This search sought the pressure giving TiMo (R-3m) a volume per atom of 15.162 Å³, within 0.020 Å³. All runs used AM05 with VASP. Runs were possible only at 0, 1.5, 3 and 6 GPa.

Run 1 was made at 3 GPa and gave 15.407 Å³. The last value came out too high. As pressure lowers the volume per atom, the appropriate side was clear, and 6 GPa produced 15.170 Å³. The result fell inside the tolerance, so no further runs were made. The search took two runs.